**Selection among sheets that contain lead by electron affinity**

Which of 10 sheets that contain lead has an electron affinity of 4.11 eV, within 0.07 eV? The electron affinity is calculated with r2SCAN in GPAW 26.7.0, one candidate at a time.

Earlier calculations have already determined the mean nearest-neighbour distance of each candidate. These values are listed here.

| candidate | mean nearest-neighbour distance (Å) |
|---|---|
| PbBi2Te4 | 3.1360 |
| PbCl2 | 2.9162 |
| Pb2SeS | 2.7210 |
| PbS | 2.6562 |
| Pb4Se3S | 2.7542 |
| Pb8Se5S3 | 2.7357 |
| PbBr2 | 3.0552 |
| In2PbTe4 | 3.0148 |
| Pb4SeS3 | 2.6881 |
| ZrPbBr6 | 2.6897 |

For sheets that contain lead, earlier results indicate that a larger mean nearest-neighbour distance mostly goes with a larger electron affinity. The search uses this relation.

The first candidate is Pb4SeS3. Its electron affinity comes out as 2.63 eV. Since the value falls short of the target, we turn to a crystal with a larger mean nearest-neighbour distance, PbCl2 (2.9162 Å). Its result is 4.12 eV. The search ends here after two runs: this crystal meets the target.